# Finding a crystal with a given surface energy among films with (111) faces that contain platinum

The aim was to find, among 8 films with (111) faces that contain platinum, one whose surface energy is 1.145 J/m² to within 0.040 J/m², calculating candidates one after another with PET-OMAD-S in UPET 0.3.1. Earlier calculations give the mean nearest-neighbour distance of each candidate, listed below.

```
candidate   crystal structure    film  mean nearest-neighbour distance (Å)
TiPt3(111)         Cu3Au type   9.0 Å                               2.6185
In2Pt(111)       antifluorite   3.7 Å                               2.7336
HgPt3(111)         Cu3Au type  11.5 Å                               2.7749
Al2Pt(111)       antifluorite   6.8 Å                               2.4910
Pt(111)                   fcc  11.5 Å                               2.7590
Cu3Pt(111)         Cu3Au type   8.6 Å                               2.5556
PtRu3(111)         Cu3Au type   6.6 Å                               2.5913
PtSn2(111)           fluorite   3.8 Å                               2.7612
```

For films with (111) faces that contain platinum, earlier results show a lower surface energy mostly where the mean nearest-neighbour distance is larger, so this trend guides the search.

The first candidate is Pt(111), whose surface energy comes out as 1.593 J/m².

Since the result is too high, we chose HgPt3(111), whose mean nearest-neighbour distance is larger at 2.7749 Å, and obtained 1.172 J/m².

This lies within the tolerance around the target of 1.145 J/m², so this crystal is the one sought, found after two runs.